The aim here is to find the biaxial strain in the (0001) plane that gives HfS2 (CdI2 type) a density of 6.657 g/cm³, within 0.010 g/cm³. All runs use LDA, in SIESTA. Runs are available only at -1, -0.5, 0, +0.5 and +1 %.

The first setting is +1 %. It gives 6.447 g/cm³. The next run uses 0 % and gives 6.549 g/cm³. This choice follows from the last result, which was too low, and from the fact that stretching a crystal usually lowers its density.

By a linear estimate from the last two runs, the target lies at about -1.06 %. The next run is at -1 %, the closest setting. It gives 6.656 g/cm³. This lies close enough to the target of 6.657 g/cm³. The search stops after three runs.